Dependence of the mean nearest-neighbour distance of Ti3SiC2 (P6_3/mmc) on the pressure and search for a target value

The aim is to identify the pressure for which the mean nearest-neighbour distance of Ti3SiC2 (P6_3/mmc) equals 2.1835 Å to within 0.0009 Å. This is addressed by calculations with the unnamed code at the r2SCAN+rVV10 level. Runs can be carried out at 0, 1.5, 3 and 6 GPa and at no other settings.

The initial run is performed at 0 GPa and gives 2.2021 Å.

It is known that pressure usually brings the atoms closer together. With the value so far too high, 3 GPa was therefore calculated next, giving 2.1924 Å.

The straight line through the two latest values crosses the target at roughly 5.8 GPa. Accordingly, 6 GPa is chosen as the nearest available setting, and 2.1833 Å is obtained.

The target value, 2.1835 Å, is thus reached within the tolerance, and the search was stopped.